### Matching a wanted volume per atom among crystals of space group P-3m1 that contain selenium

Which of 11 crystals of space group P-3m1 that contain selenium has a volume per atom of 28.4 Å³, to within 0.4 Å³? We calculate the volume per atom with PBEsol in GPAW, one candidate at a time.

The following table gives the mean atomic mass of all candidates, known before the search begins.

| candidate | mean atomic mass (u) |
|---|---|
| RbAu3Se2 | 139.1 |
| Fe5CuSe6 | 68.0 |
| Hg2SnTe2Se | 142.3 |
| GePb2Se3 | 120.7 |
| Zr2HfSe6 | 92.8 |
| ScAgSe2 | 77.7 |
| Hg3Te2Se | 156.0 |
| Zn2SnTe2Se | 97.3 |
| KLiNb2Se4 | 68.5 |
| GeSn2Te2Se | 107.4 |
| TiCrSe2 | 64.5 |

Among crystals of space group P-3m1 that contain selenium, a higher mean atomic mass has mostly gone together with a larger volume per atom in earlier results, and this guides our choice.

1. First we calculate ScAgSe2 and find 20.8 Å³.
2. We fall short of the target, so the next candidate is RbAu3Se2, with a higher mean atomic mass of 139.1 u. Its result is 28.1 Å³.

This value is within the tolerance, so this crystal is the one we wanted.